Setting the density of CaS (rock salt) through the biaxial strain in the (111) plane

The question here is at which biaxial strain in the (111) plane the density of CaS (rock salt) reaches 2.61 g/cm³, within 0.01 g/cm³. I answered it with PBE+D3 calculations in Quantum ESPRESSO 7.5. Keep in mind that we can run it at -0.8, 0, +0.8 and +1.6 %, and at no other setting.

The first run, at 0 %, gave 2.63 g/cm³. The value so far is too high. Since stretching a crystal usually lowers its density, the next setting belongs on the side that corrects this, so I tried +1.6 %, which gives 2.58 g/cm³.

Drawing a straight line through the last two results puts the target at roughly +0.64 %. The closest setting I could use was +0.8 %, and it gave 2.61 g/cm³. This result is close enough to 2.61 g/cm³, so no further runs are needed. The search took three runs in total.

Here are all the runs described above, in the order I made them.

| strain (%) | density (g/cm³) |
|---|---|
| 0 | 2.63 |
| 1.6 | 2.58 |
| 0.8 | 2.61 |